**Which strain along [010] under uniaxial stress gives Ti2Pt2SiGe (Pmn2_1) the wanted transverse strain**

Finding the strain along [010] under uniaxial stress at which the transverse strain of Ti2Pt2SiGe (Pmn2_1) is 0.16 %, within 0.03 %, took several r2SCAN calculations in VASP, which I describe below. Bear in mind that the calculations can be set up at -1, -0.5, +0.5 and +1 % and at no other settings.

To begin with I tried -1 %, which gave 0.30 %. The value so far was too high, and since a crystal that is stretched in one direction usually shrinks across it, the next setting had to lie on the side that corrects this. I chose -0.5 %, which gave 0.15 %. This run, at -0.5 %, gave 0.15 %, which is close enough to 0.16 %, and so two runs were enough. Interpolating between the runs, exactly 0.16 % would be reached at about -0.533 %.